Exercise: at which strain along [100] under uniaxial stress does the Fermi velocity of CoNiSn2 (Pmm2) reach 2.95 ×10⁵ m/s, within 0.02 ×10⁵ m/s? Calculations with LDA in SIESTA answer this. The structures had been relaxed beforehand with a different method, PBE. Runs are possible only at -1.2, 0, +1.2 and +2.4 %.

The first run, at 0 %, gives 2.89 ×10⁵ m/s.

The value is below the target, but one point gives no direction. A second run at +2.4 % gives 2.79 ×10⁵ m/s.

A straight line through the last two runs reaches the target at about -1.4 %. The nearest available setting is -1.2 %, which gives 2.99 ×10⁵ m/s.

Result: no setting found. The neighbours -1.2 % and 0 % bracket 2.95 ×10⁵ m/s, both outside the tolerance, and -1.2 % comes closer, at 2.99 ×10⁵ m/s. Interpolating linearly, 2.95 ×10⁵ m/s would be reached at about -0.7 %.